# Finding the biaxial strain in the (0001) plane that gives BaSr2MgGe2O8 (P-3m1) a target band gap

For BaSr2MgGe2O8 (P-3m1), the biaxial strain in the (0001) plane is varied until the band gap comes to 3.891 eV within 0.007 eV. Runs use the unnamed code with PBE. Calculations can be run at -4.5, -3, -1.5 and 0 % and at no other settings.

A first run at 0 % yields 3.753 eV. The first run was made at an end of the range, and its value falls short of the target. This leaves settings on one side only, and −3 %, run next, gives 3.872 eV. Continuing in the same direction to −4.5 % gives 3.896 eV. This meets the target 3.891 eV within the tolerance. The search ends here, after three runs.